# Finding the pressure that gives LaCo5 (P6/mmm) the wanted volume per atom

Using PBEsol in the unnamed code, we look for the pressure at which LaCo5 (P6/mmm) has a volume per atom of 13.57 Å³, give or take 0.05 Å³. The workflow supports runs at 0, 3, 6, 9 and 12 GPa and at no other settings.

To begin with, we calculate at 0 GPa and get 13.81 Å³. The value so far is too high. Since pressure lowers the volume per atom, the next setting to try is 6 GPa, which gave 13.30 Å³. A straight line through the last two runs reaches the target at about 2.8 GPa. The nearest available setting is 3 GPa, which gives 13.54 Å³. This is close enough to the target of 13.57 Å³, and the search ends after three runs.